**Screening crystals of space group Ibam that contain oxygen for a target formation energy**

Calculations with PBE+U in VASP were run on one candidate at a time to find which of 13 crystals of space group Ibam that contain oxygen had a formation energy of -0.969 eV/atom, within 0.040 eV/atom.

Values of mean atomic mass, available in advance for all candidates, are listed here.

```
candidate,mean atomic mass (u)
Cs2FeAg3O4,70.9
Cs2VTl3O4,99.4
Rb2Na3FeO4,36.0
Cs2Li3FeO4,40.6
Cs2Li3CrO4,40.3
Rb2Li3CoO4,31.5
Cs2MnCu3O4,57.5
Rb2CrAg3O4,61.1
Cs2Na3CoO4,45.8
Tl2FeO2,99.3
Rb2Li3CrO4,30.8
Rb2Li3VO4,30.7
Cs2Li3CoO4,41.0
```

In earlier results for crystals of space group Ibam that contain oxygen, a higher formation energy was mostly found where the mean atomic mass was higher. This trend guided the search. For the first candidate, Rb2Na3FeO4, the calculated formation energy was -1.554 eV/atom. Since the last result fell short of the target, Rb2CrAg3O4 was tried next, as its mean atomic mass of 61.1 u was higher. It gave -1.016 eV/atom. To bring the value up toward the target, Cs2FeAg3O4 was taken next for its higher mean atomic mass of 70.9 u. The result was -0.935 eV/atom. This crystal was accepted as the one sought, which ended the search.